Which of 11 crystals of space group P3m1 has an effective electron mass of 0.16 mₑ, within 0.01 mₑ? To find out, the effective electron mass is calculated with r2SCAN in the unnamed code for one candidate at a time. As a starting point, the band gap of each candidate is taken from earlier calculations and shown in the table.

| candidate | band gap (eV) |
|---|---|
| ScIn3N4 | 0.88 |
| In4AsP3 | 0.74 |
| Mg2ZnCdO4 | 1.47 |
| Ga2In4As3P3 | 0.40 |
| MgHgTe2 | 0.62 |
| MgCd5Se3S3 | 1.23 |
| Al3As2P | 1.74 |
| Cd6TeSe5 | 0.50 |
| Al6As5P | 2.02 |
| AlGa2In3N6 | 0.54 |
| ZnCd5Se3S3 | 1.10 |

Within crystals of space group P3m1, earlier results show the effective electron mass mostly rising as the band gap does, so that a larger band gap points to a larger effective electron mass. This guides the selection.

The first candidate is Ga2In4As3P3, whose effective electron mass comes out at 0.05 mₑ. Since the value falls short of the target, the search moves to ZnCd5Se3S3, whose band gap of 1.10 eV is larger. Its result is 0.13 mₑ. A linear estimate from the two latest results places the target near a band gap of 1.36 eV. Among the remaining candidates, Mg2ZnCdO4 (1.47 eV) is closest, and its result is 0.29 mₑ. According to a straight line through the two most recent results, the target corresponds to a band gap of about 1.17 eV. Of the crystals not yet calculated, MgCd5Se3S3, with 1.23 eV, lies nearest, and it gives 0.14 mₑ. In this case the search yields no crystal that meets the requirement. According to the calculations and the rule that directed the choice of candidates, the band gap sought lies between 1.23 eV and 1.47 eV. None of the untried crystals has a value there. The closest of the results, 0.14 mₑ, was obtained for MgCd5Se3S3 in the course of four runs.